Looking through crystals of space group F-43m for a target maximum zone-centre phonon frequency without LO shift

I looked for a crystal with a maximum zone-centre phonon frequency without LO shift of 454 cm⁻¹, within 50 cm⁻¹, among 13 crystals of space group F-43m, working through them one at a time with PET-OMat-S in UPET 0.3.1. Earlier calculations give the mean nearest-neighbour distance for every candidate, and I have collected these in the following table.

| candidate | mean nearest-neighbour distance (Å) |
|---|---|
| KEuHfMoO6 | 2.180 |
| LiScAuSn | 2.904 |
| YNbFe4 | 2.620 |
| NiCuIrRu | 2.570 |
| TiNbAlMo | 2.780 |
| Zn2AuGe | 2.820 |
| LuNbMo4 | 2.833 |
| Ni4GeS8 | 2.287 |
| FeMo4S8 | 2.330 |
| LiScCo4Se8 | 2.427 |
| CaLiTiH6 | 1.941 |
| SrTiCuH6 | 1.931 |
| GdScIr4 | 2.805 |

In earlier results for crystals of space group F-43m, the ones with a larger mean nearest-neighbour distance mostly have a lower maximum zone-centre phonon frequency without LO shift, so I picked candidates with that in mind.

The search began with LiScAuSn, at 328 cm⁻¹.

That is too low, so next I took a crystal with a smaller mean nearest-neighbour distance: Zn2AuGe, whose mean nearest-neighbour distance is 2.820 Å. It gave 108 cm⁻¹.

Against expectation, the value for Zn2AuGe drifted away from the target, a sign that the mean nearest-neighbour distance is not all that matters. I went on searching. Since the result was below the target, I moved to NiCuIrRu, with a smaller mean nearest-neighbour distance of 2.570 Å, and got 205 cm⁻¹.

Being too low, the result pointed to a crystal with a smaller mean nearest-neighbour distance. That was LiScCo4Se8, at 2.427 Å, with a result of 282 cm⁻¹.

A straight line through the last two results puts the target at a mean nearest-neighbour distance of about 2.108 Å. Of the crystals left, KEuHfMoO6 comes nearest, at 2.180 Å, and it gave 728 cm⁻¹.

A linear estimate from the last two results gives a mean nearest-neighbour distance of roughly 2.332 Å, so I took FeMo4S8, the nearest of those left at 2.330 Å, and got 430 cm⁻¹.

That matches 454 cm⁻¹, so this crystal is the one the search was after.